### Screening germanium-doped crystals that contain selenium by change in volume per atom: a guide for beginners

The task is to pick out, from 14 germanium-doped crystals that contain selenium, one that has a change in volume per atom of 3.362 % within 0.200 %. We calculate the change in volume per atom for a single candidate at a time with MACE-MPA-0, run in MACE. The table below lists the distance to the site's neighbours of all candidates, taken from calculations done earlier.

```
candidate,crystal structure,defect,mean distance to neighbours (Å)
GaIn2Te2Se,P3m1,"Ge-doped, cell of 24 atoms",2.975
MgCu2SiSe4,Pmn2_1,"Ge-doped, cell of 32 atoms",2.422
ZnCuAgSnSe4,I-4,"Ge-doped, cell of 32 atoms",2.462
Bi3SbSe3,P2_1/m,"Ge-doped, cell of 28 atoms",2.826
MgSe,zinc blende,"Ge-doped, cell of 54 atoms",2.601
Ga2CdSe4,I-4,"Ge-doped, cell of 35 atoms",2.443
MgAlInSe4,I-4,"Ge-doped, cell of 56 atoms",2.429
In2Ag2Se3S,C2,"Ge-doped, cell of 32 atoms",2.430
LaGaSe2O,Pca2_1,"Ge-doped, cell of 40 atoms",2.583
Cu3AsSe4,I-42m,"Ge-doped, cell of 32 atoms",2.443
CdSe,wurtzite,"Ge-doped, cell of 36 atoms",2.792
Cu2ZnSnSe4,I-4,"Ge-doped, cell of 32 atoms",2.743
Ga2AgAsSe2,I-4m2,"Ge-doped, cell of 30 atoms",2.490
Ga2TeSe2,I4_1md,"Ge-doped, cell of 40 atoms",2.496
```

Earlier work on germanium-doped crystals that contain selenium shows a trend that helps here, since a larger distance to the site's neighbours tends to come with a larger change in volume per atom. Following this trend, we can pick the next candidate more sensibly.

1. The first candidate is Ge-doped Ga2TeSe2, and the calculation gives a change in volume per atom of -0.437 %.
2. The result is too low. Following our rule, we turn to Ge-doped Bi3SbSe3, which has a larger distance to the site's neighbours of 2.826 Å, and obtain 5.617 %.
3. From a linear estimate based on the last two results, the target lies at a distance to the site's neighbours of about 2.703 Å. Among those left, Ge-doped Cu2ZnSnSe4 is nearest (2.743 Å) and gives 3.320 %.

That is close enough to 3.362 %, which makes this crystal the one we wanted. We needed three runs to find it.